**Identifying crystals that contain cadmium with a target volume per atom**

The aim is to identify, from 11 crystals that contain cadmium, a crystal whose volume per atom equals 26.6 Å³ with a tolerance of 0.4 Å³. Candidates are calculated one after another with PET-MAD-S 1.6 in UPET. For each candidate, the mean atomic mass is available in advance and is shown below.

| candidate | structure | mean atomic mass (u) |
|---|---|---|
| AlCd2AgSe4 | I-42m | 84.44 |
| Mg2Cd2TeSe3 | Cm | 79.74 |
| CdSiAs2 | R3m | 72.58 |
| Cd2Hg6Te6SeS | R3m | 144.06 |
| MgCd2S3 | Pmn2_1 | 57.55 |
| Mg2Zn3Cd2HgTe8 | Cm | 105.69 |
| CdTe | P6_422 | 120.00 |
| MgZn2CdTe4 | Pmm2 | 97.23 |
| ZnCd | Fd-3m | 88.89 |
| CdCu2SiSe4 | I-4 | 72.93 |
| CdHg3SeS3 | Amm2 | 111.17 |

Previous results for crystals that contain cadmium reveal a positive correlation: those with a higher mean atomic mass mostly exhibit a larger volume per atom. This informs the order of evaluation.

The first candidate, MgZn2CdTe4, gives a volume per atom of 31.3 Å³. As this exceeds the target, a crystal with a lower mean atomic mass is chosen next: CdCu2SiSe4, with 72.93 u, which gives 22.5 Å³. From a linear estimate through the last two points, the target should lie at a mean atomic mass of approximately 84.25 u. We therefore calculate AlCd2AgSe4 (84.44 u), the nearest remaining candidate, obtaining 26.6 Å³. Agreement with 26.6 Å³ is achieved within the tolerance, identifying this crystal as the one sought.